# Using share of Li replaced by Na to adjust the density of Li2Se (antifluorite)

Our task is to find the share of Li replaced by Na that brings the density of Li2Se (antifluorite) to 2.908 g/cm³, within 0.030 g/cm³. Each trial is a calculation with LDA, run in SIESTA. The choice is restricted. Runs are possible at 0, 12.5, 50, 87.5 and 100 %, and not at values in between.

The first run, at 50 %, gives 2.828 g/cm³. We are below the target so far. To learn which way to go, we calculate at 12.5 % as well, which gives 2.962 g/cm³. The search ends without a match. The results for 12.5 % and 50 % bracket 2.908 g/cm³, yet neither falls within the tolerance. We keep 12.5 % as the closest, at 2.962 g/cm³. A linear estimate places the target near 28 %.